Aim: find the biaxial strain in the (0001) plane at which NbSbBr (P3m1) has a volume per atom of 23.192 Å³, within 0.030 Å³. The runs use PBE+D3(BJ) in GPAW. We can run at -1, -0.5, 0, +0.5 and +1 % and at no other settings.

A first calculation at -0.5 % comes out at 22.835 Å³. Because stretching a crystal usually gives it more volume, and the current value is too low, +0.5 % is the setting to try next. It gives 23.172 Å³. This meets the target of 23.192 Å³ to within the tolerance, and the search ends.